# Searching crystals that contain barium for a wanted maximum zone-centre phonon frequency without LO shift

We search 11 crystals that contain barium for a maximum zone-centre phonon frequency without LO shift of 789 cm⁻¹, within 20 cm⁻¹, calculating one candidate after another with MACE-MPA-0 as implemented in MACE 0.3.16. We already know the mean atomic mass of each candidate, collected in the table below.

| candidate | structure | mean atomic mass (u) |
|---|---|---|
| BaAl2RuO6 | R32 | 38.84 |
| BaCaRu2O6 | P4/mmm | 47.55 |
| BaIrPbO4 | I4mm | 85.82 |
| BaGeF6 | R-3m | 40.49 |
| BaZr3O6 | P4/mmm | 50.70 |
| Ba2SrBiP | P4/mmm | 120.45 |
| Ba2TaOsO6 | P4/mmm | 74.18 |
| BaSrHfSnO6 | P4/mmm | 61.81 |
| Ba2ScRuO6 | Fm-3m | 51.67 |
| BaNi2SbAs | I4mm | 90.28 |
| BaPdO3 | P6_3/mmc | 58.35 |

Earlier work on crystals that contain barium suggests a helpful rule for them: where the mean atomic mass is higher, the maximum zone-centre phonon frequency without LO shift is mostly lower. This guides the choice.

Our first calculation, for BaSrHfSnO6, yields 733 cm⁻¹.

Too low, so a lower mean atomic mass is called for. The next choice is BaPdO3, at 58.35 u, and it yields 545 cm⁻¹.

The outcome for BaPdO3 runs against the rule of thumb, so the mean atomic mass cannot be all that matters. We proceed with the remaining candidates. Since the result is below the target, the next candidate should have a lower mean atomic mass. We pick BaAl2RuO6 (38.84 u), which gives 777 cm⁻¹.

It therefore matches the target of 789 cm⁻¹, and the search is complete.